The question addressed here is the pressure needed for the maximum zone-centre phonon frequency without LO shift of GaP (wurtzite) to reach 377.77 cm⁻¹ within 0.50 cm⁻¹. It is answered by r2SCAN calculations run in the unnamed code. Calculations are available only at 0, 0.5, 1, 1.5 and 2 GPa.

The first run, at 2 GPa, gives 385.47 cm⁻¹. A value that is too high at the extreme setting of the range leaves only one direction open. The search continued with 1 GPa and obtained 380.30 cm⁻¹. A linear estimate from the last two runs places the target near 0.51 GPa. The closest setting that can be used is 0.5 GPa, and it yields 377.66 cm⁻¹. The value falls within the tolerance, which ends the search after three runs.